From a set of 11 crystals of space group Cmcm, a crystal with a formation energy of -2.0076 eV/atom, within 0.1000 eV/atom, is to be found. For this, PBEsol calculations in the unnamed code are carried out on one candidate after another. Values of the mean nearest-neighbour distance from earlier calculations are available for all candidates and are collected below.

```
candidate  mean nearest-neighbour distance (Å)
LiBF4                                     1.50
NbSi2                                     2.51
ThMnSe3                                   2.67
HfGe                                      2.64
BaPIO2                                    2.32
Hf3N2O3                                   2.08
RbY2CuS4                                  2.57
Th3Cd5                                    3.02
ThAu                                      2.98
ScZnPt                                    2.66
Pd2Pt                                     2.74
```

Among crystals of space group Cmcm, earlier results indicate that a larger mean nearest-neighbour distance mostly goes with a higher formation energy. The search uses this as a guide. The first crystal taken up is Hf3N2O3, and its formation energy is found to be -2.7582 eV/atom. Because the result lies below the target, the choice falls on a crystal with a larger mean nearest-neighbour distance, namely BaPIO2 (2.32 Å). The calculated value is -1.9405 eV/atom. This lies within the tolerance, and the crystal is accordingly the one being looked for.